Our goal is a longitudinal speed of sound of 5.7 km/s, within 0.1 km/s, and the candidates are 11 crystals that contain nitrogen. Each is calculated separately with PET-MAD-S 1.6 using UPET.

For each candidate, the mean atomic mass is known in advance, as shown in the following table.

| candidate | mean atomic mass (u) |
|---|---|
| ScV2N2Cl (P-6m2) | 35.1 |
| CaSnNCl (R3m) | 52.1 |
| Zr4Hf2CN5 (C2/m) | 67.0 |
| HfW2MoN4 (P-3m1) | 87.3 |
| TaMoN2 (Pnnm) | 76.2 |
| ZnSiN2 (R3m) | 30.4 |
| SiGe3Sn2N8 (C2) | 42.5 |
| TiNbCN (Cm) | 41.7 |
| Al4GaN5 (R-3m) | 24.8 |
| WN (WC type) | 98.9 |
| InAlN2 (P4/mmm) | 42.5 |

In earlier results for crystals that contain nitrogen, a higher mean atomic mass has mostly been accompanied by a lower longitudinal speed of sound. We use this trend to decide which of the candidates to examine. The first candidate is InAlN2, and its longitudinal speed of sound comes out as 7.9 km/s. Being above the target, the result points toward a higher mean atomic mass, so we calculate TaMoN2 (76.2 u) and find 6.5 km/s. A straight line through the last two results puts the target at a mean atomic mass of about 95.5 u. Of the candidates left, WN comes nearest, at 98.9 u, and it gives 5.7 km/s. With that, the search is over, since this crystal matches the target within the tolerance after three runs.